At which strain along [100] under uniaxial stress does the density of NiCu (P4/mmm) come to 9.291 g/cm³, within a tolerance of 0.005 g/cm³? This is established through calculations with PET-MAD-S 1.6 using UPET. The set of permitted settings comprises 0, +1, +2 and +3 % and nothing beyond these.

At 0 %, the first run produces a value of 9.362 g/cm³. It is known that stretching a crystal usually lowers its density. As the value at this stage is too high, the search proceeds to +2 %, which gives 9.301 g/cm³. Since the previous change was in the right direction but too small, the setting is advanced to +3 %, where the result is 9.275 g/cm³. Although the results for the adjacent settings +2 % and +3 % enclose the target of 9.291 g/cm³, both lie outside the tolerance. Of the two, +2 % gives the closer value, 9.301 g/cm³. On a linear interpolation the target would be reached at about +2.4 %.